For Na4Br3Cl (Pm-3m), which pressure gives an effective hole mass of 0.952 mₑ within 0.003 mₑ? Calculations with PBEsol in VASP decide. Runs can be made only at 0, 0.5, 1, 1.5 and 2 GPa.

Run 1 (1.5 GPa): 0.944 mₑ.

The value is too low. One run does not give the direction, so a second run follows at 2 GPa: 0.926 mₑ.

Wrong direction. Next run on the other side, at 1 GPa: 0.961 mₑ.

No setting meets the target. The neighbouring settings 1 GPa and 1.5 GPa give results on either side of 0.952 mₑ, but neither lies within the tolerance. The closer is 1.5 GPa, with 0.944 mₑ. Linear interpolation between the two results reaches the target at about 1.26 GPa.